**Finding the strain along [010] under uniaxial stress that gives NbMo3 (Cmmm) a chosen mean nearest-neighbour distance**

Target: a mean nearest-neighbour distance of 2.726 Å for NbMo3 (Cmmm), within 0.001 Å. The setting to vary is the strain along [010] under uniaxial stress. All runs use PET-OMat-S in UPET 0.3.1. Settings are fixed in advance. They are -2, -1, 0, +1 and +2 %, and runs are possible at these only.

A first calculation at -2 % gives 2.737 Å. Run one sat at the edge of the available settings. It came out too high. The remaining candidates all lie on one side. Next is 0 %. Its value is 2.729 Å. The last two runs suggest, on a straight line, a setting of about +0.8 %. The nearest available one is +1 %. At +1 %, the value is 2.726 Å. This is within the tolerance. The search ends.